### Screening of crystals of four elements for a target volume per atom

Among 9 crystals of four elements, a crystal with a volume per atom of 19.26 Å³, within 0.70 Å³, is sought. Candidates are calculated one after the other with MACE-MPA-0+D3(BJ) in MACE.

The following table gives the mean atomic mass, already known, for each candidate.

```json
[
  {"candidate": "InCdAgSe3", "structure": "Cm", "mean atomic mass (u)": 95.3},
  {"candidate": "La2ZnPbO6", "structure": "P4/mmm", "mean atomic mass (u)": 64.6},
  {"candidate": "Cs2Zn3SN2", "structure": "P6/mmm", "mean atomic mass (u)": 65.3},
  {"candidate": "Li4TeSeO8", "structure": "Amm2", "mean atomic mass (u)": 25.9},
  {"candidate": "ScTi2AgO6", "structure": "I-42m", "mean atomic mass (u)": 34.5},
  {"candidate": "Si2SnCO8", "structure": "Imm2", "mean atomic mass (u)": 26.2},
  {"candidate": "Al2GaSbAs2", "structure": "Cm", "mean atomic mass (u)": 65.9},
  {"candidate": "CsRbMnF6", "structure": "F-43m", "mean atomic mass (u)": 43.0},
  {"candidate": "CsZr2BiO6", "structure": "P4/mmm", "mean atomic mass (u)": 62.0}
]
```

For crystals of four elements, it is known from earlier results that a higher mean atomic mass mostly goes with a larger volume per atom. Candidates are chosen with this in mind.

A first calculation was made for Li4TeSeO8, giving 11.41 Å³. To bring the result up, a candidate with a higher mean atomic mass is needed. The next calculation is for CsRbMnF6, with a mean atomic mass of 43.0 u, and gives 19.00 Å³. This crystal is therefore taken to be the one sought, and the search is concluded after two runs.